# Screening crystals that contain cadmium for a specified minimum direct gap

The target is a minimum direct gap of 0.622 eV, within 0.100 eV, among 10 crystals that contain cadmium. Calculations with PBE in CP2K 2026.2 were done for one candidate at a time. Values of the mean nearest-neighbour distance from earlier calculations are available for all the candidates and are listed in the table.

```
candidate   structure  mean nearest-neighbour distance (Å)
MgCd2SnSe4       Pmm2                                2.674
K4CdP2           R-3m                                2.943
Cd2SeS         P6_3mc                                2.607
CdPbS2           P3m1                                2.654
CdSnP2          I-42d                                2.574
MgZnCd2S4        P3m1                                2.465
ZrTa2CdO8          Cm                                1.967
Cd2TeSe         P-4m2                                2.758
Nb2ZnCdO7          C2                                1.917
BaCd2AsP         P4mm                                2.798
```

The choice of candidates was guided by earlier results for crystals that contain cadmium, in which a larger mean nearest-neighbour distance is mostly accompanied by a smaller minimum direct gap. First, MgCd2SnSe4 was calculated, and the result is 1.531 eV. The value is above the target, so the next candidate has a larger mean nearest-neighbour distance. This is BaCd2AsP (2.798 Å), which gives 0.553 eV. This is close enough to 0.622 eV to meet the tolerance, so this crystal is the one that was wanted.